For 12 crystals of space group C2/m, the question is which one has an effective electron mass of 0.426 mₑ within 0.030 mₑ. Runs use r2SCAN+D3(BJ) with VASP, one crystal at a time. The following values of minimum direct gap come from earlier calculations on the candidates.

| candidate | minimum direct gap (eV) |
|---|---|
| BiBr | 0.971 |
| Bi2Sb4Te3Se6 | 0.632 |
| Mg3Bi2S2Cl8 | 2.370 |
| Zn3Bi2S2Cl8 | 3.192 |
| Sb2S3 | 1.390 |
| BiSbSe3 | 0.736 |
| PtSnS4 | 1.552 |
| GeP | 0.894 |
| Hg3Bi2S2Cl8 | 3.478 |
| PtSn2Se2S4 | 1.352 |
| Zr2PtSnS8 | 1.229 |
| Cd3Bi2S2Cl8 | 3.125 |

Earlier results for crystals of space group C2/m show that those with a larger minimum direct gap mostly have a larger effective electron mass. This trend guides the choice of candidates, and it applies only to crystals of space group C2/m. The search begins with Cd3Bi2S2Cl8, whose effective electron mass comes out at 0.808 mₑ. The next candidate, Mg3Bi2S2Cl8, has a smaller minimum direct gap of 2.370 eV and gives 0.953 mₑ. The result for Mg3Bi2S2Cl8 moved away from the target, against the rule of thumb, so the minimum direct gap is not all that counts. The search continues. The next candidate, BiBr, has a smaller minimum direct gap of 0.971 eV and gives 0.221 mₑ. A linear estimate through the last two points gives a minimum direct gap of about 1.363 eV, so PtSn2Se2S4, at 1.352 eV, is next. It yields 0.350 mₑ. By linear estimate from the last two results, the target lies near a minimum direct gap of 1.576 eV. The closest remaining candidate, PtSnS4 at 1.552 eV, gives 0.445 mₑ. This crystal is the one sought, and the search ends after five runs.